## Finding a target effective hole mass among crystals that contain strontium

This search goes through 13 crystals that contain strontium to find an effective hole mass of 1.735 mₑ, within 0.050 mₑ. We calculate the effective hole mass with PBE+D3(BJ) in CP2K 2026.2 for one crystal at a time.

The table below lists the band gap of every candidate, taken from earlier calculations.

| candidate | structure | band gap (eV) |
|---|---|---|
| SrCuBiO3 | Cmcm | 1.5 |
| SrSnS3 | Pnma | 0.6 |
| SrIF | P4/nmm | 4.4 |
| Sr2SeO | R-3m | 1.9 |
| Sr4H3F5 | P-43m | 4.8 |
| SrLi4Se2F2 | P4/mmm | 1.5 |
| SrCa3Zn2N4 | Amm2 | 0.7 |
| SrCaPI | Pmm2 | 0.7 |
| Sr4H7F | P-43m | 1.5 |
| SrSeS | Cc | 0.8 |
| SrCl2 | fluorite | 5.2 |
| BaSrCl2F2 | Imma | 5.6 |
| CsRbSr2Cl6 | Amm2 | 5.3 |

To choose among the candidates, the search uses what earlier results show for crystals that contain strontium, namely that a larger band gap mostly comes with a larger effective hole mass.

1. A first calculation for SrCl2 yields 1.061 mₑ.
2. A larger band gap should raise the value, so we try BaSrCl2F2 (5.6 eV) and find 1.750 mₑ.

So the search ends here, with the crystal it looks for.